The question for NbMo7N8 (P3m1) is at which strain along [0001] under uniaxial stress its volume per atom reaches 10.151 Å³, within 0.005 Å³. We answer it with PBE calculations in VASP. The settings available for runs are -3, -2, -1 and 0 %, and only those.

Our first run is at 0 %. It comes out at 10.220 Å³. So far the result is too high. We know that stretching a crystal usually gives it more volume, so that points to -2 % as the next setting. It gives 10.152 Å³. The search ends here, since this is within the tolerance. Total: two runs.